## Which strain along [001] under uniaxial stress gives the target volume per atom for Al2AuBi2 (C2/c)

The target was a volume per atom of 23.32 Å³ for Al2AuBi2 (C2/c), with a tolerance of 0.01 Å³, and the setting to find was the strain along [001] under uniaxial stress. All runs used PBEsol in GPAW 26.7.0. The set of settings open to calculation was -1, -0.5, 0, +0.5 and +1 %, and nothing else.

The starting point was 0 %, and the run there gave 23.41 Å³.

The result so far was too high, and stretching a crystal usually gives it more volume. That pointed to -1 % as the next setting, which gave 23.32 Å³.

The result was within the tolerance, which ended the search after two runs.